**Which of the crystals of four elements had the wanted Young's modulus**

We looked among 13 crystals of four elements for one whose Young's modulus came to 281 GPa, within 20 GPa, calculating one candidate after another with PET-OMat-S in UPET 0.3.1.

Previous calculations supplied the starting point, namely the volume per atom of each candidate, listed here.

```
candidate,volume per atom (Å³)
Zn2CdHgTe4 (I-4),32.85
VAl2Fe4W (P4/mmm),12.06
Nb4VC2N3 (Cm),10.84
CsSrAl7Ge (P4mm),23.62
ZnCd2Hg2S5 (Imm2),25.18
Fe2Ni2Pd5Si (P4/mmm),13.64
Al2Ga3As4P (R3m),23.11
Nb5VCoRh (Pmm2),16.32
Ta8NbWC10 (P2/m),11.17
MnFeCoSn (F-43m),13.25
MnFeNi3Pd3 (Amm2),13.10
Hf2Ti3W3Si8 (Pmm2),15.70
TiTa4NbC6 (P3m1),11.10
```

Previous calculations on crystals of four elements had shown a tendency for the Young's modulus to be lower when the volume per atom was larger. That tendency guided which candidate came next.

First came Nb5VCoRh, and its Young's modulus turned out to be 228 GPa.

That was too low, so the next candidate had a smaller volume per atom: Fe2Ni2Pd5Si, with 13.64 Å³. It gave 149 GPa.

With Fe2Ni2Pd5Si, the result drifted away from the target, showing that the volume per atom was not the whole story. The search carried on. Since the value was below the target, Nb4VC2N3 was tried next, with a smaller volume per atom of 10.84 Å³. The result was 340 GPa.

The last two points, on a straight line, placed the target at a volume per atom of about 11.70 Å³. Among those left, VAl2Fe4W with 12.06 Å³ came closest. Its result was 290 GPa.

The search stopped at VAl2Fe4W, whose value of 290 GPa met the target. It had taken four runs.